The aim here is to find the pressure at which Sc3GaO6 (R3) has a density of 4.90 g/cm³, give or take 0.01 g/cm³. Each run uses LDA in Quantum ESPRESSO. The available settings are limited to 0, 4, 8 and 12 GPa.

At 0 GPa, the first result is 4.64 g/cm³.

8 GPa comes next, because the value is too low and pressure raises the density. This run gives 4.82 g/cm³.

The last two runs, joined by a straight line, suggest about 11.6 GPa. At 12 GPa, the nearest setting on offer, the result is 4.90 g/cm³.

This is close enough to 4.90 g/cm³, and the search ends.